At which biaxial strain in the (11-20) plane does the mean nearest-neighbour distance of AlGa4Sb5 (R3m) come to 2.6437 Å, to within 0.0020 Å? We answer this question with PET-MAD-S 1.6 calculations in UPET. The admissible settings for a run are -1.6, -0.8, 0, +0.8 and +1.6 %. No other values can be treated.

At 0 %, the initial run gives 2.6594 Å. We know from physics that stretching a crystal usually moves its atoms apart. With the present value too high, the appropriate next setting is −0.8 %, and the calculation there gives 2.6448 Å. This lies within the tolerance of the target, and the search ends here after two runs.